At what strain along [010] under uniaxial stress does the density of CoCuAg2 (Ama2) reach 10.108 g/cm³, to within 0.005 g/cm³? In this example we answer that question with PBEsol calculations in VASP 6.6.1. Each calculation has to use one of the settings listed here: -2, -1, 0, +1 and +2 %.

A first run at -2 % returns 10.122 g/cm³. With the value currently too high, we can use the fact that stretching a crystal usually lowers its density. This points us to -1 %, which gives 10.099 g/cm³. The search stops here without a setting that works. For -2 % and -1 %, which sit side by side among the available settings, the results lie either side of 10.108 g/cm³ but both fall outside the tolerance. The better of the two is -1 %, at 10.099 g/cm³. A straight line between them crosses the target at about -1.4 %.